Identification of a crystal with a target band gap among crystals that contain selenium

Which of the 13 crystals that contain selenium has a band gap of 1.2 eV? A result within 0.1 eV is accepted, and the band gap is obtained for each candidate separately from HSE06@PBE calculations in GPAW. Before the values were computed, the structures were relaxed with PBE.

The search is guided by the mean atomic mass, which is known for each candidate and given in the table below.

| candidate | structure | mean atomic mass (u) |
|---|---|---|
| ZnPb5Se2S4 | C2/m | 116 |
| MgCd3SeS3 | Pm | 67 |
| Mg2Cd3TeSe4 | Cm | 83 |
| PtSnSe4 | Imma | 105 |
| NaSbSe2 | P2/c | 76 |
| WSe3 | P-42_1m | 105 |
| GaTlTeSe | C2 | 120 |
| MgSe | zinc blende | 52 |
| MgHgSe2 | P3m1 | 96 |
| ZnCdSe2 | R3m | 84 |
| Hf2Pt2SeS7 | Cm | 88 |
| RbK3SeS4 | R3m | 46 |
| CdPbSe2 | P3m1 | 119 |

Earlier results for crystals that contain selenium show that those with a higher mean atomic mass mostly have a smaller band gap. This is used to guide the choice of the next candidate.

1. The first candidate is RbK3SeS4, and its band gap is found to be 1.8 eV.
2. The value lies above the target. A candidate with a higher mean atomic mass is therefore needed, and NaSbSe2, with 76 u, is calculated, giving 1.3 eV.

This result is within the tolerance of the target, so the search among the crystals is complete.